The question considered here is which biaxial strain in the (0001) plane brings the minimum optical phonon frequency of InHg (R-3m) to 41.6 cm⁻¹, to within 0.5 cm⁻¹. It is answered by calculations in SevenNet with SevenNet-0. Runs were possible at 0, +1, +2 and +3 % only, and the discussion below is confined to these settings.

As a starting point, the calculation at 0 % gives 32.3 cm⁻¹. An extreme setting was chosen for the first run, and the result falls short of the target. Consequently the search is confined to one side of the range. The next run, at +2 %, returns 38.7 cm⁻¹. A linear estimate based on the last two runs places the target near +2.9 %. The closest setting that can be used is +3 %, and there the result is 41.8 cm⁻¹. The deviation from the target is within the tolerance. The search is accordingly complete after three runs.

In summary, the complete sequence of runs is set out in the following table.

| strain (%) | min. optical phonon at Γ (cm⁻¹) |
|---|---|
| 0 | 32.3 |
| 2 | 38.7 |
| 3 | 41.8 |